At which strain along [100] under uniaxial stress does the mean nearest-neighbour distance of GeSn3Se8 (P2/m) come to 2.6750 Å, within 0.0009 Å? This was determined from PBE+D3(BJ) calculations in GPAW. Apart from -1, 0, +1 and +2 %, no settings are accessible to the runs.

At +1 %, a value of 2.6732 Å is obtained.

The value so far is too low. Since stretching a crystal usually moves its atoms apart, the next run uses +2 %, which gives 2.6779 Å.

No available setting reaches the target of 2.6750 Å within tolerance. It is bracketed by the neighbouring settings +1 % and +2 %, of which +1 % is closer, with 2.6732 Å. From a straight line between the two results, the target would be met at about +1.4 %.